The task is to find the pressure that brings the lattice parameter a of Ge2SeS (Pmn2_1) to 3.808 Å, within 0.002 Å. Each run is a calculation with rVV10 in Quantum ESPRESSO 7.5. The calculations are limited to the settings 0, 1.5, 3 and 4.5 GPa.

At 0 GPa, the calculation gives 3.836 Å.

We have a value that is too high. It is known that pressure usually shortens the lattice parameters. That points the search toward 1.5 GPa. With 1.5 GPa we obtain 3.823 Å.

A linear estimate from the last two runs gives about 3.2 GPa. The nearest setting we can use is 3 GPa. There the value is 3.809 Å.

The tolerance is met. The search took three runs.